Screening crystals of space group P4/mmm by maximum zone-centre phonon frequency without LO shift

We search among 11 crystals of space group P4/mmm for one with a maximum zone-centre phonon frequency without LO shift of 106.2 cm⁻¹ within 8.0 cm⁻¹, computing one candidate at a time with PBEsol in GPAW. The following table gives the volume per atom of the candidates, as obtained in earlier calculations.

```
candidate  volume per atom (Å³)
Al3Rh                      15.0
TaCoRu2                    13.5
Nb2RuMo                    15.8
AlTlBi2                    27.5
CsTlF2                     23.8
NaBi                       27.8
NaAs                       19.8
NaSb                       25.2
NaTlI2                     33.6
V3Mo                       13.6
CdPbSeS                    23.9
```

Among crystals of space group P4/mmm, a larger volume per atom has mostly gone together with a lower maximum zone-centre phonon frequency without LO shift in earlier results, and the search makes use of this. The first candidate is Nb2RuMo, and its maximum zone-centre phonon frequency without LO shift comes out as 261.8 cm⁻¹. Since the result is too high, we go to a larger volume per atom: NaBi, at 27.8 Å³, gives 160.8 cm⁻¹. The result lies above the target. We move to a larger volume per atom and choose NaTlI2 (33.6 Å³), which yields 108.2 cm⁻¹. This crystal is the one the search looks for, and the search ends after three runs.